Target: a minimum direct gap of 5.450 eV, give or take 0.100 eV. Candidates: 14 crystals of three elements. Method: LAK in VASP, one crystal per run. The geometries come from an earlier relaxation with PBEsol, not from the method used for the values.

For each candidate we already have the mean atomic mass:

```
candidate  structure  mean atomic mass (u)
InCuO2          R-3m                  52.6
Cd2PbS3         Cmmm                  88.0
ZnIn2O4       spinel                  51.3
Li7TaO6           R3                  23.3
ScBiO3           R32                  60.4
CaMg2Sb2       P-3m1                  66.4
InH3O3        P6_3/m                  23.7
GaB4P5            Cm                  26.8
K2TeO3           P-3                  42.3
CdSnSe2        P-4m2                  97.3
Zn5SeS4          R3m                  53.4
Al2B3N5          R3m                  15.6
HfGeO4        P2_1/m                  52.5
NbBiO4          Cmmm                  61.0
```

In earlier results for crystals of three elements, mean atomic mass and minimum direct gap mostly move in opposite directions: a higher mean atomic mass, a smaller minimum direct gap. That tells us where to look.

The first run, for ZnIn2O4, gives 2.175 eV. The value falls short. A lower mean atomic mass should help, so Li7TaO6, at 23.3 u. It gives 5.409 eV. That fits, so the search stops with this crystal after two runs.